# Setting the biaxial strain in the (110) plane to match a wanted strain normal to the plane for AlRu (CsCl type)

At what biaxial strain in the (110) plane does AlRu (CsCl type) reach a strain normal to the plane of −1.08 %, to within 0.10 %? To find out, we run LDA calculations in SIESTA at several settings. Only the following settings are available for runs: -1.5, -0.75, +0.75 and +1.5 %.

Running at +0.75 % first, we obtain −0.54 %. The result so far is too high. Since a crystal that is stretched in a plane usually gets thinner across it, the next run moves to +1.5 %, which gives −1.06 %. This meets the target within the tolerance. The search took two runs in total.